A target mean nearest-neighbour distance among crystals of four elements

This part records a search among 15 crystals of four elements for a mean nearest-neighbour distance of 2.29 Å, within 0.02 Å. Each candidate was calculated on its own with PET-OMat-S in UPET 0.3.1.

Each candidate is listed below with its mean atomic mass, known in advance.

```json
[
  {"candidate": "TiNbAl2Ru4 (Pmm2)", "mean atomic mass (u)": 74.9},
  {"candidate": "CdGe4Te3Se2 (I4mm)", "mean atomic mass (u)": 94.4},
  {"candidate": "GeBi2Te2S2 (Imm2)", "mean atomic mass (u)": 115.7},
  {"candidate": "ZrHfTaN3 (P2_1/m)", "mean atomic mass (u)": 82.1},
  {"candidate": "TiNbAlMo (F-43m)", "mean atomic mass (u)": 65.9},
  {"candidate": "AlIn2As2P5 (R3m)", "mean atomic mass (u)": 56.1},
  {"candidate": "Al3In3Sb4As2 (Cm)", "mean atomic mass (u)": 88.5},
  {"candidate": "AgBiAsI (P3m1)", "mean atomic mass (u)": 129.7},
  {"candidate": "ZrTaNb4N6 (P3m1)", "mean atomic mass (u)": 60.7},
  {"candidate": "NiIrSiGe (Pmc2_1)", "mean atomic mass (u)": 87.9},
  {"candidate": "Si4Ge4Sn3Pb (Cm)", "mean atomic mass (u)": 80.5},
  {"candidate": "YScGaN3 (Cm)", "mean atomic mass (u)": 40.9},
  {"candidate": "Be2Cd3TeS4 (I-4m2)", "mean atomic mass (u)": 61.1},
  {"candidate": "Al2InAs2N (Imm2)", "mean atomic mass (u)": 55.4},
  {"candidate": "CuAgSnBi (Pmm2)", "mean atomic mass (u)": 124.8}
]
```

For crystals of four elements, the earlier data suggest a pattern: the mean atomic mass and the mean nearest-neighbour distance mostly rise together. So when I needed a larger mean nearest-neighbour distance, I looked at candidates with a higher mean atomic mass.

1. The first candidate was CuAgSnBi. Its mean nearest-neighbour distance came out as 2.71 Å.
2. That is too high, so I moved to a crystal with a lower mean atomic mass: Si4Ge4Sn3Pb, at 80.5 u. It gave 2.50 Å.
3. Since the result was too high, the next candidate needed a lower mean atomic mass. I chose AlIn2As2P5, with 56.1 u, and got 2.44 Å.
4. To bring the value down, I turned to a crystal with a lower mean atomic mass. That was YScGaN3, at 40.9 u, which gave 2.15 Å.
5. Following a straight line through the last two results leads to a mean atomic mass of about 48.2 u. I ran Al2InAs2N, the nearest remaining candidate at 55.4 u, and obtained 2.28 Å.

Since this result is within the tolerance, I stopped here. This is the crystal the search was for.